A computational search of crystals that contain lithium for a specified effective electron mass

This search targets an effective electron mass of 0.61 mₑ, within 0.04 mₑ, among 8 crystals that contain lithium. Each candidate is calculated separately with SCAN in VASP. For each candidate, the band gap is known from earlier calculations and is listed below.

```
candidate          band gap (eV)
RbLi2Sb (Heusler)          1.510
NaLi2As (Heusler)          1.651
KLiTaNbO6 (R3)             3.247
LiInO2 (I4_1/amd)          2.497
Li2PbO2 (C2/c)             2.616
LiTaO3 (R3c)               4.443
LiNbO3 (R-3c)              2.798
Li2InRhO4 (P-3m1)          0.886
```

For crystals that contain lithium, a larger effective electron mass has mostly been found together with a larger band gap, and the selection relies on this.

The first candidate is LiInO2, with an effective electron mass of 0.30 mₑ.

The result falls short of the target. We turn to KLiTaNbO6, whose band gap is larger at 3.247 eV, and obtain 1.24 mₑ.

From a straight line through the latest two points, the target corresponds to a band gap of about 2.744 eV. We calculate LiNbO3 (2.798 eV), the closest match, and obtain 0.62 mₑ.

With the target of 0.61 mₑ met, this crystal is the one sought, found after three runs.